### Which share of Al replaced by Ga gives LiAlO2 (P4_12_12) the formation energy we want

Here's the question. At what share of Al replaced by Ga does the formation energy of LiAlO2 (P4_12_12) reach -2.5515 eV/atom, within 0.0400 eV/atom? We answer it with PBE calculations in VASP 6.6.1. Runs are possible at 0, 25, 50, 75 and 100 %. That's the full list.

The first run is at 0 %, and it gives -2.7559 eV/atom. Too low at the extreme setting. So we can drop that end and look only the other way. 25 % is next. The result is -2.5706 eV/atom. That is close enough to -2.5515 eV/atom. The search is done after two runs.